Here, PBEsol calculations in VASP locate the biaxial strain in the (100) plane that gives ZrHfGe2O8 (I-4) a minimum direct gap of 4.104 eV to within 0.005 eV. Only the settings 0, +0.75, +1.5 and +2.25 % are available for this search.

Starting at 0 %, the calculation gives 4.138 eV.

The first result, from a setting at the end of the range, lies above the target. The remaining settings all lie on one side, and the search picks +0.75 % from them. This run returns 4.118 eV.

A linear estimate from the last two runs puts the target near +1.28 %. The run at +1.5 %, the closest setting available, gives 4.093 eV.

No available setting meets the target of 4.104 eV. It lies between the results for the neighbouring settings +0.75 % and +1.5 %, neither of which comes close enough. The nearer one, +1.5 %, gives 4.093 eV, and linear interpolation places the target near +1.17 %.